Finding the pressure that gives SrSiO3 (cubic perovskite) a chosen lattice parameter a

To find the pressure for which the lattice parameter a of SrSiO3 (cubic perovskite) is 3.613 Å (within 0.005 Å), I ran a series of SG4 calculations in VASP. Only 0, 5, 10 and 15 GPa can be used as settings.

The first run, at 0 GPa, gives 3.655 Å. The value so far is too high. Since pressure usually shortens the lattice parameters, I moved to 10 GPa, which gave 3.604 Å.

Because the results at 0 GPa and 10 GPa lie on either side of the target, I tried 5 GPa next. This gives 3.628 Å. The neighbouring settings 5 GPa and 10 GPa give results on either side of the target of 3.613 Å, and no setting between them is available. Neither result lies within the tolerance. The closest is 10 GPa, with 3.604 Å, and a straight line through both results meets the target near 8.1 GPa.

Below, each run mentioned in the text appears in the order in which I performed it.

```
pressure (GPa)  a (Å)
0               3.655
10              3.604
5               3.628
```